Among 13 crystals that contain antimony, which has a mean nearest-neighbour distance of 3.194 Å? We accept a deviation of 0.030 Å. The mean nearest-neighbour distance comes from MACE-MPA-0 calculations in MACE, one candidate at a time. The table gives the known mean atomic mass of each candidate.

```
candidate       structure  mean atomic mass (u)
GaPd2Sb            Pmn2_1                 101.1
Al8Sb3P2N3           P3m1                  42.8
LaYSb2Te2            P4mm                 121.1
InGe2Sb3Se8          C222                  89.8
Li8Ag4Bi3Sb         P-43m                  77.2
Al2Ga2In4SbAs7       Amm2                  81.2
Ga5Sb3N2               C2                  74.2
GaIn4Sb5              R3m                 113.8
RbSn2Sb3O12           R-3                  48.9
Li4Sc2BiSbS8          P-1                  44.1
Al3InSb3N             R3m                  71.9
Al6Sb3As2P           P31m                  59.0
AlGaSbP              Pmm2                  62.4
```

Among crystals that contain antimony, those with a higher mean atomic mass mostly have a larger mean nearest-neighbour distance, according to earlier results. The search follows this. We start with Li4Sc2BiSbS8, which gives 2.638 Å. The value is too low. Next comes Al2Ga2In4SbAs7, whose mean atomic mass is higher, at 81.2 u. It gives 2.556 Å. The rule of thumb failed for Al2Ga2In4SbAs7. Its result is further from the target, so mean atomic mass is not the whole story. The search continues. Since the value is too low, the next candidate has a higher mean atomic mass. That is LaYSb2Te2, with 121.1 u. Its result is 3.174 Å. This crystal fits. No further candidate is needed.